Which thickness of a film with (110) faces brings the ionisation energy of GaP (zinc blende) to 5.414 eV? We accept anything within 0.007 eV. To find out, we run LDA in CP2K. Nothing between the listed points is computed. The available settings are 3.9, 7.8, 11.7 and 15.6 Å.

We start at 3.9 Å. The result is 5.702 eV. With the extreme setting yielding an excessive value in the first run, the remaining candidates all lie on a single side. The subsequent calculation at 11.7 Å returns 5.417 eV. This meets the target 5.414 eV within the tolerance. No more runs are needed.